### Finding the pressure at which Si2GeN4 (P2_1/m) reaches the wanted band gap

The question here is at which pressure the band gap of Si2GeN4 (P2_1/m) reaches 3.873 eV, within 0.020 eV. I answered it with PBEsol calculations in VASP. I should say that runs are possible at 0, 5, 10 and 15 GPa and at nothing in between.

The first setting tried was 0 GPa, and it gave 3.649 eV.

Next comes 10 GPa, with a result of 4.004 eV. The reason for this choice is that the first run, at an end of the available settings, gave a value that was too low, which leaves only one side open.

A linear estimate from the last two runs gives about 6.3 GPa. The next run was therefore at 5 GPa, the nearest available setting, with a result of 3.861 eV.

That meets the target within the tolerance, so there was no need to go further. In all, the search used three runs.

Here are all the runs described above, in the order I made them.

```
pressure (GPa),band gap (eV)
0,3.649
10,4.004
5,3.861
```